**Searching crystals that contain lead for a wanted effective electron mass**

The target was an effective electron mass of 0.258 mₑ, within 0.020 mₑ. The candidates were 11 crystals that contain lead. I calculated one at a time, with GLLB-SC in GPAW. The structures were relaxed with r2SCAN before these calculations. Below is what earlier calculations give for the band gap of each candidate.

\begin{tabular}{lr}
\hline
candidate & band gap (eV) \\
\hline
SnPbO3 (Amm2) & 2.9 \\
Cd2PbSe3 (P3m1) & 1.8 \\
HgPbSe2 (P3m1) & 1.0 \\
PbZrO3 (Amm2) & 4.8 \\
PbTe (P6\_3/mmc) & 2.0 \\
CdPbTe2 (I4/mcm) & 0.8 \\
Ti4Pb2O9F2 (C2/m) & 4.1 \\
PbBrCl (Cmmm) & 4.5 \\
Cd5PbS6 (Cm) & 2.1 \\
BaZr2PbO6 (P4/mmm) & 6.0 \\
CsPbIBr2 (P4/mmm) & 2.6 \\
\hline
\end{tabular}

Among crystals that contain lead, a larger band gap mostly goes with a larger effective electron mass. That guides the choice here.

I started with CdPbTe2, which gave 0.236 mₑ. That falls short. A crystal with a larger band gap should help, so I ran HgPbSe2, whose band gap is 1.0 eV. It gave 0.167 mₑ. The result for HgPbSe2 moved away from the target, against the rule of thumb. So band gap isn't all that counts. I carried on with the search. Since the value is too low, we try Cd2PbSe3, which has a larger band gap (1.8 eV). It gives 0.252 mₑ. This one fits, so I stopped here.